This section follows a search for the biaxial strain in the (100) plane that gives CrWB8 (C2/m) a volume per atom of 7.5 Å³, within 0.1 Å³, the volume per atom being calculated with PET-OMat-S in UPET. Only the settings -4.5, -3, -1.5 and 0 % are open to calculation, which means that the value in question has to be located within this fixed set.

The search opens with a run at 0 %, which gives 8.1 Å³.

It is known that stretching a crystal usually gives it more volume. With the current value too high, this fixes the side on which the search must continue, and the run with -1.5 % returned 7.9 Å³.

A linear estimate from the last two results places the target at about -4.5 %, so the next run is made at -4.5 %, the closest setting available, and gives 7.5 Å³.

This meets the target 7.5 Å³ within the tolerance, which concludes the search after three runs.